The task is to pick out, from 12 crystals of space group P4/mmm that contain oxygen, one that has a mean nearest-neighbour distance of 2.5982 Å within 0.0200 Å. We calculate the mean nearest-neighbour distance for a single candidate at a time with MACE-MPA-0, run in MACE 0.3.16. The table below gives the mean atomic mass of each candidate, a value we already know before the search begins.

| candidate | mean atomic mass (u) |
|---|---|
| KYCo2O6 | 34.19 |
| SrCaMn2O6 | 33.36 |
| Ba2LaTaO6 | 69.05 |
| KLuSn2O6 | 54.75 |
| MgZn3O4 | 35.56 |
| Ba2NbSbO6 | 58.53 |
| Ba2Na3LaO6 | 48.21 |
| Na6IBrO2 | 37.67 |
| Yb2SO | 98.54 |
| Ti2SiPb3O9 | 59.29 |
| BaSc2SnO6 | 44.19 |
| BaNb2SnO6 | 53.78 |

For crystals of space group P4/mmm that contain oxygen, earlier results suggest that a higher mean atomic mass usually goes together with a larger mean nearest-neighbour distance. This gives us a useful hint about which candidate to try next.

The first candidate is Ba2LaTaO6, and the calculation gives a mean nearest-neighbour distance of 2.2925 Å.

That falls short of the target, so we move to a higher mean atomic mass and calculate Yb2SO (98.54 u). The result is 2.6040 Å.

This crystal therefore meets the target of 2.5982 Å within the tolerance, and the search stops after two runs.